This entry searches for the biaxial strain in the (001) plane at which Ba2TaRuO6 (P4/mmm) has a maximum atomic spin moment of 0.901 μB, within 0.009 μB. All runs use PBEsol in GPAW. The calculations use structures relaxed beforehand with PBE. Runs are available only at 0, +1, +2 and +3 %.

The first run is at 0 %. It gives 0.772 μB.

The first run sat at an extreme setting and came out too low. That leaves settings on one side only. +2 % is next. It gives 0.905 μB.

This meets the target of 0.901 μB. No further runs.

By interpolation between runs, the setting for exactly 0.901 μB is about +1.94 %.